Tuning the density of MgCdS2 (R-3m) by pressure

At which pressure does the density of MgCdS2 (R-3m) reach 4.8 g/cm³, within 0.1 g/cm³? PBE calculations in CP2K are used to find out. Calculations are available only at 0, 4, 8 and 12 GPa.

The search begins at 0 GPa, with a result of 4.2 g/cm³. The value so far is too low. Since pressure raises the density, the next run uses 8 GPa, which gives 4.6 g/cm³.

A straight line through the two latest results crosses the target at roughly 12.0 GPa. With 12 GPa as the nearest available setting, the run gives 4.8 g/cm³. The tolerance is met, and the search concludes.